Screening crystals that contain cadmium by band gap

This section looks for a band gap of 0.34 eV among 10 crystals that contain cadmium, with a tolerance of 0.04 eV. Calculations use PBEsol in SIESTA and are done one by one. The table below lists the mean nearest-neighbour distance of each candidate from earlier calculations.

| candidate | mean nearest-neighbour distance (Å) |
|---|---|
| ZnCdHg4Te6 (C2) | 2.743 |
| Zn4CdSe5 (R3m) | 2.451 |
| Cd2SnTeSe2 (Imm2) | 2.881 |
| In2CdS4 (I-4) | 2.498 |
| TiCdAs2 (R3m) | 2.471 |
| NaCdP (P6_3mc) | 2.639 |
| Cd3TeS2 (I-4m2) | 2.596 |
| TiCdSb2 (R3m) | 2.764 |
| Zn3CdTe4 (P-43m) | 2.688 |
| Cd2TeSe (P4/nmm) | 2.825 |

Earlier results for crystals that contain cadmium show that those with a larger mean nearest-neighbour distance mostly have a smaller band gap. This guides the choice.

We start with In2CdS4, which gives 1.48 eV. This is too high. A crystal with a larger mean nearest-neighbour distance is next: Cd2TeSe, with 2.825 Å. It gives 0.00 eV. A linear estimate from the last two results gives a mean nearest-neighbour distance of about 2.750 Å. The closest remaining candidate is ZnCdHg4Te6 (2.743 Å), which gives 0.37 eV. This meets the target of 0.34 eV. The search ends here.